The aim is to find the biaxial strain in the (100) plane at which HfO2 (P4_2/nmc) has a maximum zone-centre phonon frequency without LO shift of 723 cm⁻¹, within 2 cm⁻¹. Method: PBEsol in VASP. The available settings are -3.6, -2.4, -1.2 and 0 %, and no others can be run.

A run at 0 % yields 674 cm⁻¹. Starting at the extreme setting left a value that is too low. Every remaining setting lies on one side. The next run uses -2.4 % and gives 702 cm⁻¹. A straight line through the last two runs reaches the target at about -4.2 %. The nearest available setting is -3.6 %, which gives 724 cm⁻¹. This is within the tolerance of the target, so the search ends.